## Selection of a crystal from crystals with the zinc-blende structure by its lattice parameter a

Sought: a crystal among 12 crystals with the zinc-blende structure whose lattice parameter a is 5.0525 Å, within 0.0700 Å. The lattice parameter a is obtained with TPSS in VASP, for one candidate at a time.

The mean atomic mass of each candidate is already known and is listed below.

```
candidate,mean atomic mass (u)
GaN,42
GaP,50
AlN,20
BiSb,165
InN,64
BN,12
TaGe,127
GaSb,96
GaAs,72
TaN,97
HgS,116
AlSb,74
```

A trend known from earlier results for crystals with the zinc-blende structure was used: a higher mean atomic mass mostly goes with a larger lattice parameter a.

The first candidate is GaSb, and its lattice parameter a comes out as 6.1725 Å. Since the value is too high, a candidate with a lower mean atomic mass is chosen. GaN (42 u) gives 4.5314 Å. A straight line through the last two results puts the target at a mean atomic mass of about 59 u. Of the remaining candidates, InN comes closest (64 u), and it gives 5.0420 Å. The target of 5.0525 Å is met by InN, with 5.0420 Å.